We seek the biaxial strain in the (001) plane that brings the band gap of HfWSi2O8 (Imm2) to 0.589 eV. The tolerance is 0.010 eV. Calculations use r2SCAN in GPAW. Calculations are available only at -1, 0, +1 and +2 %.

Run one uses 0 % and gives 0.624 eV. The result is too high. To find the direction, we run at +1 % and obtain 0.560 eV. No setting meets the tolerance. The target of 0.589 eV lies between the results for 0 % and +1 %, two neighbouring settings. The closer one is +1 %, with 0.560 eV. A straight line between the two results reaches the target near +0.5 %.